# CdPbAs2 (P-4m2): finding the pressure that gives a target density

At which pressure does the density of CdPbAs2 (P-4m2) come to 6.8 g/cm³, within 0.1 g/cm³? This is determined here by calculations with PET-MAD-S 1.6, carried out in UPET. Runs can be performed at 0, 2, 4 and 8 GPa, and at no settings in between.

We start at 0 GPa, where the calculation yields 6.5 g/cm³. At this point the result is too low. It is known that pressure raises the density. This points the search toward 2 GPa, where the value is 6.8 g/cm³. This meets the target of 6.8 g/cm³ within the tolerance, so the search stops after two runs.